### Locating the strain along [001] under uniaxial stress at which NiPdGe2 (P2_1/m) reached the desired volume per atom

We sought the strain along [001] under uniaxial stress at which NiPdGe2 (P2_1/m) had a volume per atom of 14.64 Å³, within 0.01 Å³, and answered the question with PET-MAD-S 1.6 in UPET 0.3.1. Calculations could be performed at -3.6, -2.4, -1.2 and 0 %, and at these settings alone.

The search began at 0 %, where the value came out at 14.78 Å³. So far the result had been too high. It is known that stretching a crystal usually gives it more volume. The search therefore moved to -1.2 %, and this gave 14.73 Å³. A linear estimate from the last two runs placed the target near -3.4 %. The run was made at the nearest available setting, -3.6 %, and gave 14.64 Å³. This result met the target of 14.64 Å³ within the tolerance, which ended the search after three runs.